**Searching crystals of three elements for a chosen minimum direct gap**

This search goes through 12 crystals of three elements to find one with a minimum direct gap of 1.36 eV, within 0.10 eV. Candidates are calculated one by one with LDA, using FLEUR MaX-R8.1. Before these calculations, the structures had been relaxed with r2SCAN, which is a different method.

For every candidate, the mean atomic mass is already known. It is listed in the table below.

| candidate | mean atomic mass (u) |
|---|---|
| GaAl3As4 (P-43m) | 56.3 |
| LiTaO3 (R-3c) | 47.2 |
| LiBiO3 (R-3c) | 52.8 |
| In2H2C (I-4m2) | 48.7 |
| ZnCd3S4 (I-42m) | 66.4 |
| AlAgSe2 (P3m1) | 73.2 |
| SrSnO3 (cubic perovskite) | 50.9 |
| KSnI3 (cubic perovskite) | 107.7 |
| Zn2SeS (P3m1) | 60.4 |
| GaAl3N4 (P-4m2) | 25.8 |
| MgZn4O5 (R-3m) | 36.6 |
| HfGeO3 (cubic perovskite) | 59.8 |

To decide which candidate to try, we use what is known about crystals of three elements. Earlier results show that those with a higher mean atomic mass mostly have a smaller minimum direct gap. We start with AlAgSe2, which gives 0.82 eV. The result is below the target. The next choice is a crystal with a lower mean atomic mass: Zn2SeS, at 60.4 u. It gives 1.29 eV. The result lies within the tolerance around the target, which makes this crystal the answer to the search.